Using GPAW 26.7.0 with PBE+D3(BJ), 14 crystals that contain tungsten are screened one at a time for a minimum direct gap of 1.53 eV, within 0.03 eV.

From earlier calculations, the volume per atom of each candidate is:

```json
[
  {"candidate": "WTeSe", "structure": "R3m", "volume per atom (Å³)": 21.950},
  {"candidate": "W4SeS7", "structure": "Cm", "volume per atom (Å³)": 17.703},
  {"candidate": "WS2", "structure": "P6_3/mmc", "volume per atom (Å³)": 17.400},
  {"candidate": "W2Se3S", "structure": "P2_1/m", "volume per atom (Å³)": 19.247},
  {"candidate": "WMoSe4", "structure": "Cm", "volume per atom (Å³)": 19.730},
  {"candidate": "W3MoTe3Se4S", "structure": "Pm", "volume per atom (Å³)": 21.069},
  {"candidate": "WSeS", "structure": "R3m", "volume per atom (Å³)": 18.479},
  {"candidate": "W2Te3Se", "structure": "P3m1", "volume per atom (Å³)": 22.928},
  {"candidate": "WMoTe2Se2", "structure": "Pm", "volume per atom (Å³)": 22.095},
  {"candidate": "W2SeS3", "structure": "Pmc2_1", "volume per atom (Å³)": 18.016},
  {"candidate": "W4TeS7", "structure": "Cm", "volume per atom (Å³)": 18.408},
  {"candidate": "WMoS4", "structure": "C2/m", "volume per atom (Å³)": 17.336},
  {"candidate": "W2Mo2Se5S3", "structure": "Pm", "volume per atom (Å³)": 18.878},
  {"candidate": "WS2", "structure": "R3m", "volume per atom (Å³)": 17.351}
]
```

Earlier results for crystals that contain tungsten show that those with a larger volume per atom mostly have a smaller minimum direct gap. This guides the choice of candidates. Starting with W2Mo2Se5S3 gives a minimum direct gap of 1.13 eV. Next, WMoS4, picked for its smaller volume per atom of 17.336 Å³ because the last value was too low. It returns 1.54 eV. Since this crystal fits, the search stops after two runs.